### Screening crystals that contain iridium for a chosen maximum zone-centre phonon frequency without LO shift

We search 11 crystals that contain iridium for a maximum zone-centre phonon frequency without LO shift of 282 cm⁻¹, within 10 cm⁻¹, calculating one candidate after another with PET-MAD-S 1.6 in UPET. Here is the mean atomic mass of every candidate, which we know beforehand.

```json
[
  {"candidate": "IrMoO5 (Pmma)", "mean atomic mass (u)": 52.60},
  {"candidate": "ZnIrRuSn (P4mm)", "mean atomic mass (u)": 119.34},
  {"candidate": "LaIrPb3 (I4mm)", "mean atomic mass (u)": 190.55},
  {"candidate": "ZrIrSi2 (Pmn2_1)", "mean atomic mass (u)": 84.90},
  {"candidate": "Ir2N (P6_3/mmc)", "mean atomic mass (u)": 132.82},
  {"candidate": "PdPtIr2Si4 (Pm)", "mean atomic mass (u)": 99.78},
  {"candidate": "TiTaIr4 (F-43m)", "mean atomic mass (u)": 166.28},
  {"candidate": "MgZrInIr (F-43m)", "mean atomic mass (u)": 105.64},
  {"candidate": "IrW7 (Pm-3)", "mean atomic mass (u)": 184.89},
  {"candidate": "La2Pd3IrPb4 (P4mm)", "mean atomic mass (u)": 161.81},
  {"candidate": "Ti6AuIr (Pm-3)", "mean atomic mass (u)": 84.55}
]
```

Among crystals that contain iridium, a higher mean atomic mass has mostly gone with a lower maximum zone-centre phonon frequency without LO shift in earlier results. That guides which candidate we try.

1. Starting with ZnIrRuSn, we get 223 cm⁻¹.
2. That is too low, so the next pick has a lower mean atomic mass: MgZrInIr, at 105.64 u. It gives 283 cm⁻¹.

That is close enough to 282 cm⁻¹. This crystal is the answer, and the search took two runs.